## Finding the pressure at which AgCl (rock salt) reaches a set refractive index

This search concerns AgCl (rock salt): which pressure gives a refractive index of 2.26, within 0.01? Each run is a PBE+D3(BJ) calculation in VASP. We can only run the calculations at 0, 2, 4, 6 and 8 GPa.

First setting: 6 GPa. Result: 2.33. Too high so far. To learn which way to move, we add a run at 8 GPa, which gives 2.35. A straight line through the last two runs reaches the target at about -1.0 GPa. The nearest available setting is 0 GPa, which gives 2.26. The result matches the target within the tolerance, so we stop here.